### NaNdZr2O6 (Fm-3m): adjusting pressure to reach a set mean nearest-neighbour distance

Runs with PBE in VASP search for the pressure that brings the mean nearest-neighbour distance of NaNdZr2O6 (Fm-3m) to 2.1643 Å, within 0.0040 Å. At 0, 10, 15 and 20 GPa a run is possible, and at no other setting.

At 10 GPa, the first result is 2.1978 Å.

Because pressure usually brings the atoms closer together, a value that is too high calls for a move toward 20 GPa. There the result is 2.1640 Å.

This lies within the tolerance. Done in two runs.